### Tuning the density of PbO2 (Pa-3) by biaxial strain in the (001) plane

Using SIESTA with WC, runs at several values of the biaxial strain in the (001) plane are made until the density of PbO2 (Pa-3) is within 0.01 g/cm³ of 9.93 g/cm³. Runs are available only at the following settings: -1, -0.5, 0, +0.5 and +1 %.

Starting at 0 %, the calculation gives 9.84 g/cm³. The value so far is too low. Since stretching a crystal usually lowers its density, the next setting to try is −1 %, and it gives 9.93 g/cm³. The result lies within the tolerance, and the search is finished.